**Searching crystals with the cubic perovskite structure for a given lattice parameter a**

The question was which of 10 crystals with the cubic perovskite structure has a lattice parameter a of 3.9867 Å, within 0.0600 Å. I calculated the lattice parameter a one candidate at a time with PET-OMat-S+D3(BJ) in UPET 0.3.1. Each candidate's mean atomic mass was known in advance:

```
candidate,mean atomic mass (u)
KMgF3,24.08
RbFeF3,39.66
CsSnI3,126.46
CsMgF3,42.84
SrSnO3,50.87
RbMgF3,33.35
CsHgBr3,114.64
SrZrO3,45.37
CsCaBr3,82.54
CsCdBr3,97.01
```

To choose, I relied on what earlier results show for crystals with the cubic perovskite structure: where the mean atomic mass is higher, the lattice parameter a is mostly larger too. Starting with CsCdBr3, I got a lattice parameter a of 5.5441 Å. That is too high, so the next candidate needed a lower mean atomic mass: KMgF3, with 24.08 u. It gave 4.0155 Å. Since this is within the tolerance, this crystal is the answer, found after two runs.